At what strain along [010] under uniaxial stress does the mean nearest-neighbour distance of TaNbMo3 (Cm) come to 2.7445 Å, within a tolerance of 0.0010 Å? This is settled by calculations at the PET-MAD-S 1.6 level in UPET 0.3.1. Calculations are, however, available only at -2, -1, 0, +1 and +2 %, so the answer must be drawn from these settings alone.

Starting at 0 %, one obtains 2.7479 Å.

It is known that stretching a crystal usually moves its atoms apart. As the result obtained so far is too high, the search moves accordingly to -2 %, where the value is 2.7376 Å.

Drawing a straight line through the two most recent results, one expects the target at roughly -0.7 %. At -1 %, the nearest available setting, the value is 2.7424 Å.

Although the target of 2.7445 Å is bracketed by the results for -1 % and 0 %, two neighbouring settings, it is not matched within the tolerance by either. The best available is -1 %, at 2.7424 Å. A linear estimate places the target at about -0.6 %.